Targeting a given density within crystals of two elements

The question is which of 11 crystals of two elements has a density of 7.4 g/cm³, within 0.4 g/cm³. The density is calculated with PBE in the unnamed plane-wave code, one candidate at a time. The mean atomic mass of each candidate is already known and listed below.

| candidate | structure | mean atomic mass (u) |
|---|---|---|
| HfN | NiAs type | 96.25 |
| NbCl | P4/mmm | 64.18 |
| Au7Pt9 | P1 | 195.91 |
| Cs2Ru | Pnnm | 122.30 |
| SnP2 | Pnnm | 60.22 |
| SbC | rock salt | 66.89 |
| ScAs4 | P6/mmm | 68.93 |
| ZrC3 | R32 | 31.81 |
| CuSb | rock salt | 92.65 |
| Zr5N2 | P-3m1 | 69.16 |
| YZr2 | cubic Laves | 90.45 |

Earlier results show a trend among crystals of two elements: the mean atomic mass and the density mostly rise together, so a higher mean atomic mass points to a higher density. The candidates are chosen accordingly. The search opens with ScAs4, at 4.1 g/cm³. The next candidate, HfN, has a higher mean atomic mass of 96.25 u, chosen because the last result was too low. Its result is 13.6 g/cm³. Joining the last two points by a straight line gives about 78.42 u as the mean atomic mass for the target. Among those left, Zr5N2 at 69.16 u is nearest, with a result of 6.6 g/cm³. A value that is too low calls for a higher mean atomic mass, so YZr2, whose mean atomic mass is 90.45 u, is calculated next, giving 5.6 g/cm³. With YZr2, the result moved the wrong way, a sign that the mean atomic mass does not determine everything. The search proceeds nonetheless. A value that is too low calls for a higher mean atomic mass, so CuSb, whose mean atomic mass is 92.65 u, is calculated next, giving 7.7 g/cm³. This is the crystal that matches 7.4 g/cm³, found after five runs.